### Setting the electron–phonon coupling constant of Ta2Si (I4/mcm) through the biaxial strain in the (110) plane

Which biaxial strain in the (110) plane brings the electron–phonon coupling constant of Ta2Si (I4/mcm) to 0.389 within 0.004? PBEsol runs in the unnamed code decide it. Only 0, +1, +2 and +3 % are available as settings.

Run 1, at 0 %, gives 0.370.

Value too low at the extreme setting of the first run. That leaves settings on one side only. Next: +2 %, giving 0.413.

A straight line through the last two runs reaches the target near +0.9 %. The nearest available setting is +1 %, which gives 0.387.

The target of 0.389 is met within tolerance, so the search stops here.